FeCo (CsCl type): dependence of the density on pressure

Calculations with LDA in VASP were used to find the pressure that brings the density of FeCo (CsCl type) to 9.35 g/cm³ within 0.04 g/cm³. The computed settings are restricted to 0, 3, 6 and 12 GPa.

At 3 GPa, the first calculation yields 9.14 g/cm³. It is known that pressure raises the density. As the value so far is too low, the next run used 6 GPa and yielded 9.24 g/cm³. From a straight line through the previous two runs, the target is expected at about 9.3 GPa. The next run was therefore made at 12 GPa and gives 9.43 g/cm³. The target of 9.35 g/cm³ lies between the results for the neighbouring settings 6 GPa and 12 GPa, but neither is within the tolerance. The closest is 12 GPa, with 9.43 g/cm³. Linear interpolation between the two results reaches the target at about 9.5 GPa.